Among 10 crystals of space group P-62m, which one reaches an elastic constant C12 of 47.2 GPa, within 6.0 GPa? Calculations with PET-OMat-S in UPET go through them one at a time.

Here is the mean nearest-neighbour distance for each candidate, taken from earlier calculations.

| candidate | mean nearest-neighbour distance (Å) |
|---|---|
| LaNiAg | 2.82 |
| VCoSi | 2.36 |
| Fe6SiSn2 | 2.41 |
| Pd6Si2Ge | 2.49 |
| CoWGe | 2.41 |
| TaC | 2.15 |
| K5CuSe3 | 2.91 |
| NiReP | 2.26 |
| TaMnSi | 2.46 |
| NbWSi | 2.58 |

The choice is guided by a trend seen earlier for crystals of space group P-62m: those with a larger mean nearest-neighbour distance tend to have a lower elastic constant C12. For the first candidate, Pd6Si2Ge, the calculated elastic constant C12 is 159.7 GPa. The result is above the target. Moving to a larger mean nearest-neighbour distance, we try K5CuSe3 (2.91 Å), which gives 21.7 GPa. A linear estimate from the last two results points to a mean nearest-neighbour distance of about 2.83 Å. The closest remaining candidate is LaNiAg (2.82 Å), which gives 50.1 GPa. That matches 47.2 GPa closely enough, so this crystal is the one.